Here we have 15 crystals of the WC type, and we want the one whose minimum optical phonon frequency is 62.42 cm⁻¹, give or take 10.00 cm⁻¹. The minimum optical phonon frequency of each candidate gets calculated with MACE-MPA-0 in MACE, one after the other. Here is the mean nearest-neighbour distance for every candidate, taken from earlier calculations:

\begin{tabular}{lr}
\hline
candidate & mean nearest-neighbour distance (Å) \\
\hline
NbP & 2.5182 \\
CoCu & 2.5001 \\
AlAg & 2.8002 \\
CrC & 2.0288 \\
WC & 2.1923 \\
LuHf & 3.2702 \\
TaCu & 2.7667 \\
CrN & 2.0120 \\
HfAl & 2.9523 \\
CoRh & 2.6001 \\
MoC & 2.1930 \\
HfS & 2.6072 \\
HfGa & 2.9096 \\
MoP & 2.4382 \\
CoPd & 2.6382 \\
\hline
\end{tabular}

We can lean on earlier results here. For crystals of the WC type, a larger mean nearest-neighbour distance mostly comes with a lower minimum optical phonon frequency. Starting with CoCu, we get a minimum optical phonon frequency of 109.63 cm⁻¹. That is too high, so a crystal with a larger mean nearest-neighbour distance comes next: HfS, with a mean nearest-neighbour distance of 2.6072 Å. It gives 240.78 cm⁻¹. Here the rule of thumb fails, since HfS ends up further from the target, so something besides the mean nearest-neighbour distance plays a part. Since the value was too high, the next candidate needed a larger mean nearest-neighbour distance. We took HfAl (2.9523 Å), which gave 134.16 cm⁻¹. A straight line through the last two results puts the target at a mean nearest-neighbour distance of about 3.1845 Å. Of the candidates left, LuHf is nearest, at 3.2702 Å, and gives 61.90 cm⁻¹. This is the crystal that meets 62.42 cm⁻¹, and we stop.